For WTeSe (P-6m2), we look for the biaxial strain in the (0001) plane that brings the volume per atom to 22.45 Å³, allowing a deviation of 0.05 Å³, and we do so by running r2SCAN+D3(BJ) calculations in the unnamed code. In answering this, we are restricted to the settings at which a run can be made, namely -1.5, -0.75, 0, +0.75 and +1.5 %.

We begin at 0 %, where the calculation yields 22.87 Å³.

We know that stretching a crystal usually gives it more volume. With the current value too high, this points us toward -1.5 %, and the run there gives 22.34 Å³.

The results at -1.5 % and 0 % bracket the target. We therefore run at -0.75 %, between the two, and obtain 22.61 Å³.

The neighbouring settings -1.5 % and -0.75 % give results on either side of the target of 22.45 Å³, yet neither falls within the tolerance. The closer of the two is -1.5 %, with 22.34 Å³, and a straight line between the two results would reach the target at about -1.19 %.